Here we ask which of 9 crystals of two elements comes within 0.02 Å of a mean nearest-neighbour distance of 2.76 Å. Calculations with PBE in Quantum ESPRESSO are run for one candidate after another. The mean atomic mass of the candidates is already available and is listed here.

| candidate | mean atomic mass (u) |
|---|---|
| FeAs2 (Pnnm) | 69 |
| ScTe (NiAs type) | 86 |
| PtSi4 (P4/nbm) | 61 |
| PbTe (P6_3/mmc) | 167 |
| AlCu5 (P2/m) | 57 |
| ScAu3 (P6_3/mmc) | 159 |
| HfTa (P4/mmm) | 180 |
| TeS3 (Im-3m) | 56 |
| MgCd (Pmma) | 68 |

Earlier results for crystals of two elements show that those with a higher mean atomic mass mostly have a larger mean nearest-neighbour distance as well. We use this to guide the choice among the candidates.

The first candidate is PbTe, and its mean nearest-neighbour distance comes out at 3.19 Å. Too high. The next candidate should have a lower mean atomic mass, so we pick ScTe, with 86 u, and get 2.95 Å. That is too high, so next we take a crystal with a lower mean atomic mass: TeS3, whose mean atomic mass is 56 u. It gives 2.76 Å. With that, this crystal meets the target of 2.76 Å, and no further candidates need checking.